Adjustment of share of Na replaced by Li to reach a target mean nearest-neighbour distance in Na3Sb (P6_3/mmc)

The aim is to determine at which share of Na replaced by Li the mean nearest-neighbour distance of Na3Sb (P6_3/mmc) reaches 2.8644 Å, within 0.0200 Å. This is addressed with calculations at the PBEsol level in VASP. Calculations are available only at 0, 33.3, 66.7, 83.3 and 100 %.

At 0 %, the starting point, the calculation gives 3.1088 Å. A value that is too high at the very edge of the range leaves only one direction open. Accordingly, 66.7 % is tried next, with a result of 2.8526 Å. With this result inside the tolerance, the search is complete after two runs. If interpolated between the runs, a value of exactly 2.8644 Å is obtained at approximately 63.6 %.